To find the biaxial strain in the (0001) plane at which HfSn3Se8 (P-3m1) has a mean nearest-neighbour distance of 2.6918 Å (within 0.0020 Å), I did a series of PET-OMat-S+D3(BJ) runs with UPET. The set-up only allows runs at -3.6, -2.4, -1.2 and 0 %, so I can't check any intermediate values.

The first run, at 0 %, gave 2.7030 Å.

So far the value had come out too high. As stretching a crystal usually moves its atoms apart, the sensible next step was -1.2 %, and that run gave 2.6927 Å.

That falls within the tolerance, so no further runs were needed.